The aim is to find the pressure at which the density of Sr2TiBr2N2 (I4/mmm) reaches 5.277 g/cm³, within 0.060 g/cm³. Calculations with PBE+rVV10L in VASP answer this. The available runs cover the settings 0, 5, 10, 15 and 20 GPa. No other setting can be run.

A first calculation is made at 20 GPa. It yields 6.019 g/cm³. The last result was too high. The correction follows from the fact that pressure raises the density. The next run was made at 10 GPa. This gave 5.581 g/cm³. Following a straight line through the two latest results, the target should lie near 3.1 GPa. The run is made at 5 GPa and yields 5.297 g/cm³. This result lies within the tolerance, so the search ends here.